The question addressed was which of 10 crystals that contain titanium attains a formation energy of -0.3500 eV/atom, within 0.0600 eV/atom. The formation energy was calculated successively for single candidates, using PET-OMAD-S with UPET. The candidates are listed below together with their mean nearest-neighbour distance, taken from earlier calculations.

```
candidate          mean nearest-neighbour distance (Å)
TiTaW2 (Cmm2)                                    2.720
TiRuMo2C2 (Imm2)                                 2.031
HfTi3Si4 (Pmmn)                                  2.600
HfTi3AlN3 (P-6m2)                                2.197
ZrTiN2 (Pmmn)                                    2.147
HfTiSi4 (Amm2)                                   2.523
TiTa4Mo5 (P4/mmm)                                2.752
HfTi3Si8 (Amm2)                                  2.497
Ti2Ta3Si2C3 (R3m)                                2.254
Ti2TaVSi4 (Pmmm)                                 2.530
```

Since, for crystals that contain titanium, a larger mean nearest-neighbour distance has mostly been accompanied by a higher formation energy in earlier results, candidates are chosen with this in view.

The first candidate was ZrTiN2, for which a formation energy of -1.9161 eV/atom was obtained. The value falls short of the target. Accordingly, TiTaW2, whose mean nearest-neighbour distance is larger at 2.720 Å, was calculated next and yielded 0.0044 eV/atom. A linear estimate from the last two results placed the target at a mean nearest-neighbour distance of about 2.614 Å. The nearest candidate left was HfTi3Si4 (2.600 Å), which gave -0.5969 eV/atom. The search was ended without a match. From the results obtained so far and the rule by which the search was guided, the mean nearest-neighbour distance of the wanted crystal is expected to lie between 2.600 Å and 2.720 Å, but none of the untried candidates falls in that interval. The closest result was obtained for HfTi3Si4, with -0.5969 eV/atom.